Calculations with B3LYP, performed in PySCF 2.15.1, are used to locate the strain along [1-100] under uniaxial stress at which WMoSe2S2 (P-6m2) has a band gap of 1.47 eV, within 0.01 eV. Relaxation of the crystal structures preceded these calculations and was carried out with PBE+D3(BJ). Calculations are available only at the following settings: -1, -0.5, 0, +0.5 and +1 %.

The first run, at +1 %, gives 1.30 eV. Since the first run already used an extreme setting and its result came out too low, there was no choice about the direction of the next step. That step was 0 %, with a result of 1.38 eV. A straight line through the last two runs reaches the target at about -1.13 %. The nearest available setting is -1 %, which gives 1.47 eV. The result falls within the tolerance, which concludes the search.